# Finding the biaxial strain in the (001) plane that gives Si14GeSn (P-42m) the wanted in-plane stress

We looked for the biaxial strain in the (001) plane at which the in-plane stress of Si14GeSn (P-42m) comes to -1.2 GPa, give or take 0.2 GPa. All runs were done with PBE in VASP. We only have calculations at -1.6, -0.8, +0.8 and +1.6 %, so those are the settings to choose from.

A first calculation at +0.8 % comes out at 1.2 GPa. So far the result is too high. We know that more stretching needs more tensile stress, so the search moves to -0.8 %. That run gives -1.3 GPa. This is close enough to the target of -1.2 GPa, and the search ends after two runs. An interpolation between the runs puts the exact value of -1.2 GPa at about -0.736 %.